# Finding a crystal with a chosen minimum direct gap among crystals that contain zinc

The question in this section is which of 10 crystals that contain zinc has a minimum direct gap of 1.420 eV, to within 0.060 eV. The minimum direct gap was calculated one candidate at a time with LDA in Elk 10.4.9. Prior to the calculations reported here, each structure was relaxed with PBEsol. For each candidate, the known mean atomic mass is shown in the table below.

```
candidate          mean atomic mass (u)
ZnCd5Se4S2 (P3m1)                 83.95
Zn3HgSe2S2 (P3m1)                 77.35
ZnBeS2 (P-4m2)                    34.63
ZnPbS2 (Cm)                       84.17
ZnSe (wurtzite)                   72.18
ZnS (wurtzite)                    48.72
ZnHgS2 (P3m1)                     82.52
Zn2TeS (P-4m2)                    72.60
Zn2SeS (P-4m2)                    60.45
MgZnO2 (P-6m2)                    30.42
```

Earlier results for crystals that contain zinc show that those with a higher mean atomic mass mostly have a smaller minimum direct gap, and this was used to guide the choice of candidates. I began with Zn2TeS, which gives 0.789 eV. The result falls short of the target, so Zn2SeS was chosen for its lower mean atomic mass (60.45 u). It gives 1.445 eV. Since this is within the tolerance, the search ended here with the crystal that was being looked for, having needed two runs.